### The strain along [1-100] under uniaxial stress at which ZrWMo4N6 (P3m1) reaches the target transverse strain

For ZrWMo4N6 (P3m1), the transverse strain is to be brought to -0.4 %, within 0.1 %, by varying the strain along [1-100] under uniaxial stress. Calculations with PBEsol in VASP supply the values. Results can be obtained at -3, -1.5, +1.5 and +3 %, but not at intermediate settings.

Run one is made at +3 % and gives -0.7 %.

So far the result is too low. It is known that a crystal that is stretched in one direction usually shrinks across it. The search therefore moves to +1.5 %, which gives -0.4 %.

The search ends here, after two runs. The result is within the tolerance.